The question is which of 13 crystals of space group I4/m has a formation energy of -2.545 eV/atom, within 0.100 eV/atom. The formation energy was calculated for one candidate at a time, with r2SCAN in the unnamed code. For each candidate, the mean nearest-neighbour distance from earlier calculations is as follows.

```
candidate  mean nearest-neighbour distance (Å)
Pd4W                                     2.713
Sr2TiSnO6                                2.099
Ni4W                                     2.509
LuSc4N5                                  2.235
Sr2NbPbO6                                2.139
Ti5Se4                                   2.600
Pt4W                                     2.739
Sc5As4Se                                 2.701
TaAg4                                    2.842
Sr2TiPtO6                                2.083
Sr2LiRuO6                                2.037
MgCd2WO6                                 2.005
TaPt4                                    2.772
```

As a guide, earlier results for crystals of space group I4/m suggest that a larger mean nearest-neighbour distance usually goes with a higher formation energy, and candidates are chosen on that basis.

The first candidate is Sr2TiSnO6, with a calculated formation energy of -2.964 eV/atom. The value is too low. Moving to a larger mean nearest-neighbour distance, the next candidate was LuSc4N5, with 2.235 Å, and it gave -2.158 eV/atom. A linear estimate from the last two results points to a mean nearest-neighbour distance near 2.170 Å. The closest remaining candidate is Sr2NbPbO6, at 2.139 Å, which gives -2.590 eV/atom. Sr2NbPbO6 meets the target with -2.590 eV/atom, after three runs.